Screening crystals of space group Imm2 for a given volume per atom

Among 15 crystals of space group Imm2, the search looks for a volume per atom of 21.9 Å³, allowing 0.8 Å³. Each candidate is calculated separately with PET-OMat-S in UPET. For each candidate, the mean atomic mass is known in advance. The table lists it.

| candidate | mean atomic mass (u) |
|---|---|
| Ce2Al2SiGe | 72.5 |
| AlGa2N3 | 34.7 |
| In7As2P5 | 79.2 |
| SrHfAl2O6 | 41.6 |
| InAgBi | 143.9 |
| La2AlInSiGe | 86.7 |
| Hg5Te3Se2 | 154.4 |
| GePb5C4 | 115.7 |
| Al2InAs2P | 58.3 |
| GeSb2Te2Se2 | 104.2 |
| VNiPd | 72.0 |
| Y2Sc2Ga3N7 | 41.1 |
| Hf3TiN4 | 79.9 |
| ZrHf2V | 124.8 |
| Mg2SiH2O5 | 15.9 |

For crystals of space group Imm2, earlier results link a higher mean atomic mass to a larger volume per atom in most cases. Candidates are chosen with this in mind. The search starts with AlGa2N3, which gives 11.4 Å³. Since the value is below the target, the search moves to a higher mean atomic mass. La2AlInSiGe, at 86.7 u, yields 24.7 Å³. A straight line through the two latest results gives a mean atomic mass of about 75.8 u. Ce2Al2SiGe comes nearest with 72.5 u, and its result is 21.8 Å³. This matches 21.9 Å³ within the tolerance. The search ends here.